Calculations with MS2 in GPAW 26.7.0 are performed on one candidate at a time to find which of 10 crystals that contain magnesium has a band gap of 2.082 eV, within 0.090 eV.

The following table lists the candidates together with their formation energy, taken from earlier calculations.

```
candidate,structure,formation energy (eV/atom)
MgHgS2,P-4m2,-0.8806
Mg4TeSeS2,Cm,-1.3370
CaMgAsI,Pmm2,-0.9525
MgCdSe2,P3m1,-0.9703
MgZnSe2,P4/mmm,-0.8536
MgCdSeS,R3m,-1.0260
MgGeAsP,I2_12_12_1,-0.3540
Mg2Ge2SbAs2P,C2,-0.2652
MgCd2SeS2,P3m1,-0.9009
MgCu2Ge,Heusler,-0.0419
```

The choice of candidates was guided by earlier results for crystals that contain magnesium, according to which those with a higher formation energy mostly show a smaller band gap. For CaMgAsI, the first crystal calculated, the band gap comes out as 1.444 eV. To raise the result, a crystal with a lower formation energy is selected: Mg4TeSeS2 (−1.3370 eV/atom). Its calculation yields 2.561 eV. From a straight line through the last two points, the target is expected near a formation energy of −1.1721 eV/atom. Among those remaining, MgCdSeS (−1.0260 eV/atom) is nearest, and its calculation gives 2.128 eV. This crystal meets the target within the tolerance and is thus the one being looked for.